Using the unnamed code with PBE, runs at several values of the biaxial strain in the (100) plane are made until the minimum optical phonon frequency of Ti2SiGe (Pmmm) is within 3 cm⁻¹ of 72 cm⁻¹. Runs are available only at the following settings: -2.4, -1.2, 0, +1.2 and +2.4 %.

Starting at 0 %, the calculation gives 81 cm⁻¹. That is too high. One run does not show which way to go, so a second run follows at +2.4 %. It gives 47 cm⁻¹. The target sits between what 0 % and +2.4 % give, so the run at +1.2 % comes next and yields 65 cm⁻¹. The search ends without a match. Settings 0 % and +1.2 % are neighbours, and the target of 72 cm⁻¹ falls between their results, yet both miss the tolerance. The nearer one is +1.2 %, which gives 65 cm⁻¹. Drawing a straight line between the two results puts 72 cm⁻¹ at roughly +0.7 %.

For reference, here are all the runs described above, in the order they were carried out.

\begin{tabular}{lr}
\hline
strain (\%) & min. optical phonon at Γ (cm⁻¹) \\
\hline
0 & 81 \\
2.4 & 47 \\
1.2 & 65 \\
\hline
\end{tabular}